## LaCrGe3 (P6_3/mmc): setting the density of states near the Fermi level by biaxial strain in the (11-20) plane

Using VASP with PBE, runs for LaCrGe3 (P6_3/mmc) at different values of biaxial strain in the (11-20) plane are made until the density of states near the Fermi level comes within 0.01 states/eV per atom of 0.38 states/eV per atom. We can run at -1.5, 0, +1.5 and +3 %, with nothing in between.

Run 1, at −1.5 %, comes out at 0.36 states/eV per atom.

Since the opening run already used the extreme setting and fell short, the search can only move one way from here. Running +1.5 % next: 0.43 states/eV per atom.

Fitting a straight line to the last pair of runs points to about −0.6 %. At 0 %, the nearest setting on offer, the result is 0.39 states/eV per atom.

That is within tolerance, so the search stops here.